**Finding the strain along [001] under uniaxial stress at which PbTiO3 (I4/m) reaches a target volume per atom**

To locate the strain along [001] under uniaxial stress at which PbTiO3 (I4/m) attains a volume per atom of 14.666 Å³ within 0.004 Å³, we performed PET-MAD-S 1.6 calculations in UPET at several settings. Runs are available at -2, -1, 0, +1 and +2 % and at no other setting.

A first calculation at +2 % gives a value of 14.720 Å³.

As the current result is too high and stretching a crystal usually gives it more volume, the search continues on the side this indicates, with 0 %. That run gives 14.667 Å³. Since this falls inside the tolerance, the search ends, after two runs in total.